# Which of the crystals that contain ruthenium has the wanted maximum zone-centre phonon frequency without LO shift

Among 10 crystals that contain ruthenium, which has a maximum zone-centre phonon frequency without LO shift of 354.0 cm⁻¹? We accept a deviation of 7.0 cm⁻¹. The maximum zone-centre phonon frequency without LO shift comes from MACE-MPA-0 calculations in MACE, one candidate at a time.

From earlier calculations, the candidates have these bulk moduli:

\begin{tabular}{lr}
\hline
candidate & bulk modulus (GPa) \\
\hline
TiIrRuW (P4mm) & 217.1 \\
CoNiRu2 (P3m1) & 229.0 \\
FeCoRuSi (F-43m) & 241.4 \\
CoIrRuSi6 (I4mm) & 171.3 \\
Al5Co2PtRu2 (P4mm) & 192.8 \\
Ta3NbRu4 (I4/mmm) & 211.5 \\
FeRuP (Amm2) & 223.5 \\
Ru2SiGe (Pmc2\_1) & 194.2 \\
Sr2LaRuO6 (R-3) & 115.1 \\
PdRu3Si4 (Amm2) & 167.8 \\
\hline
\end{tabular}

A guide for crystals that contain ruthenium: when the bulk modulus is higher, the maximum zone-centre phonon frequency without LO shift is mostly lower. Earlier results show this. CoIrRuSi6 is tried first. Its maximum zone-centre phonon frequency without LO shift is 344.6 cm⁻¹. This lies below the target. We move to a lower bulk modulus and pick PdRu3Si4 (167.8 GPa). It gives 357.8 cm⁻¹. So this crystal is the one. The search took two runs.